### Which thickness of a film with (001) faces gives Co (fcc) the wanted net spin moment per atom

Finding the thickness of a film with (001) faces at which the net spin moment per atom of Co (fcc) is 1.654 μB, within 0.005 μB, took several PW91 calculations in SIESTA 5.4.2, which I describe below. Before these calculations, the structures were relaxed with PBEsol. Bear in mind that the calculations can be set up at 5.2, 10.4, 15.6 and 20.8 Å and at no other settings.

My starting point was 5.2 Å, and the result there was 1.766 μB. Because the run at the end of the range already gave too high a value, the remaining candidates all lay on one side of it. Of those, 10.4 Å was next, and it gave 1.684 μB. Going on in the same direction, to 20.8 Å, seemed the natural next step, since the last one had not gone far enough. The result there was 1.655 μB. Since this lies within the tolerance, the search was complete after three runs.

The runs I mentioned are gathered in the following table, in the same order as I ran them.

| thickness (Å) | net moment per atom (μB) |
|---|---|
| 5.2 | 1.766 |
| 10.4 | 1.684 |
| 20.8 | 1.655 |